Target: a mean nearest-neighbour distance of 3.326 Å, within 0.050 Å, among 13 crystals that contain bismuth. Each candidate is calculated separately with PBEsol in SIESTA. Known mean atomic mass of the candidates:

```
candidate                  mean atomic mass (u)
CsRbBi2F8 (P2/m)                             66
LiPbBi (half-Heusler)                       141
AlBiO3 (R3m)                                 57
In2BiSb (Pmm2)                              140
TaNb3Bi4 (Pmm2)                             162
BiO2 (P4_2/mnm)                              80
Pd3Bi2S2 (R-3m)                             114
LaNiBi (half-Heusler)                       136
NiBiO3 (cubic perovskite)                    63
La2BiO2 (I4/mmm)                            104
TlBi2 (P6/mmm)                              207
BiCN2F (Cmcm)                                54
CrBiO3 (R3c)                                 62
```

The selection uses a trend seen in earlier results for crystals that contain bismuth: a higher mean atomic mass mostly comes with a larger mean nearest-neighbour distance. Run 1: Pd3Bi2S2, mean nearest-neighbour distance 2.504 Å. The value is below the target. The next candidate, TaNb3Bi4, has a higher mean atomic mass (162 u) and gives 2.870 Å. Below target, so the next choice is TlBi2, with a higher mean atomic mass of 207 u. It yields 3.302 Å. With a deviation from 3.326 Å inside the tolerance, this crystal is the one sought.